We ask which of 9 crystals that contain barium has a band gap of 1.96 eV, within 0.20 eV. We compute the band gap for one candidate at a time with r2SCAN in GPAW.

Earlier calculations give the formation energy of each candidate, as listed below.

```
candidate           structure  formation energy (eV/atom)
BaGe2               CdI2 type                      -0.584
KBaI3                    Pnma                      -2.045
BaSrPb6                 Fm-3m                      -0.457
BaSrHfTiO6               Pmm2                      -3.505
BaLiF3       cubic perovskite                      -3.763
BaNaHfNbO6              F-43m                      -3.177
BaRu2As2               I4/mmm                      -0.811
BaCa3Zr4O12             P-42m                      -3.533
BaAg2GeSe3S                Cm                      -0.861
```

Earlier results for crystals that contain barium show that a higher formation energy mostly goes with a smaller band gap. This trend guides the choice of candidates.

BaLiF3 is calculated first. The result is 7.32 eV. The result is too high. We therefore pick a crystal with a higher formation energy: BaRu2As2, at -0.811 eV/atom. It gives 0.00 eV. Since the value is below the target, we try KBaI3, with a lower formation energy of -2.045 eV/atom. This gives 4.55 eV. Since the value is above the target, we try BaAg2GeSe3S, with a higher formation energy of -0.861 eV/atom. This gives 0.52 eV. The search ends without a match. The results so far and the search rule place the wanted crystal at a formation energy between -2.045 eV/atom and -0.861 eV/atom. No untried candidate has a formation energy in that range. The closest result was that of BaAg2GeSe3S, at 0.52 eV.